The Fermi velocity of 11 crystals of space group P6/mmm is calculated one candidate after another with PW91 in SIESTA, until one is within 0.20 ×10⁵ m/s of 6.44 ×10⁵ m/s. For all candidates the mean atomic mass is known in advance. The values are:

```
candidate  mean atomic mass (u)
SrGa2                        76
Zr                           91
Nb                           93
YGa2                         76
AlP2                         30
BaAu2                       177
LaGa2                        93
TaB2                         68
Ta                          181
YP2                          50
YB2                          37
```

Among crystals of space group P6/mmm, a higher mean atomic mass has mostly gone together with a lower Fermi velocity in earlier results, and the choice was made accordingly. Starting with Ta, the calculated Fermi velocity is 4.69 ×10⁵ m/s. Too low a value calls for a lower mean atomic mass. The next candidate, BaAu2 with 177 u, gives 6.43 ×10⁵ m/s. Since the result agrees with 6.44 ×10⁵ m/s, this crystal is the one that was looked for.